## Target volume per atom of AlAsO4 (I-4) via control of strain along [001] under uniaxial stress

The question is at which strain along [001] under uniaxial stress the volume per atom of AlAsO4 (I-4) equals 16.048 Å³, to within 0.005 Å³. It is answered by PET-OMat-S+D3(BJ) calculations carried out in UPET. Runs are available only at the following settings: -3, -2, -1 and 0 %.

Run 1, at 0 %: 16.110 Å³. The current result is too high. It is known that stretching a crystal usually gives it more volume. Accordingly, −2 % is chosen next. Result: 16.047 Å³. This meets the target: at −2 % the value is 16.047 Å³. The search used two runs. Interpolating between the calculated points, 16.048 Å³ corresponds to a setting of about −1.97 %.